# A crystal with a given effective electron mass among crystals of space group R-3m that contain sulfur

The task is to find, among 10 crystals of space group R-3m that contain sulfur, a crystal whose effective electron mass is 0.47 mₑ within 0.01 mₑ. Each candidate is calculated in turn with PBEsol, using SIESTA 5.4.2. Table: band gap for each candidate, taken from earlier calculations.

```
candidate   band gap (eV)
KLuS2               2.036
KLaS2               2.438
CsCrS2              0.716
LiInS2              1.537
Mg6ZnS7             1.899
RbLaS2              2.430
Mg4SnSe3S2          1.001
ZrSn3S8             0.429
GaCuS2              0.524
CsLaS2              2.305
```

Guide for the search: in earlier results for crystals of space group R-3m that contain sulfur, a larger band gap mostly came with a larger effective electron mass. Starting with GaCuS2, the effective electron mass comes out as 0.31 mₑ. The value falls short of the target. A crystal with a larger band gap is next, LiInS2 with 1.537 eV, and it gives 0.45 mₑ. From a straight line through the two latest results, the target lies at a band gap of roughly 1.682 eV. We take Mg6ZnS7, with 1.899 eV, and obtain 0.37 mₑ. The result for Mg6ZnS7 moved away from the target, against the rule of thumb. So the band gap is not all that counts, and the search goes on. Since the value was too low, KLaS2 was calculated next, as its band gap of 2.438 eV was larger. The result was 0.61 mₑ. The linear estimate from the last two results places the target near a band gap of 2.124 eV. The closest candidate left is KLuS2 (2.036 eV), which yields 0.48 mₑ. Its value matches the target of 0.47 mₑ within the tolerance, so this is the crystal we were looking for.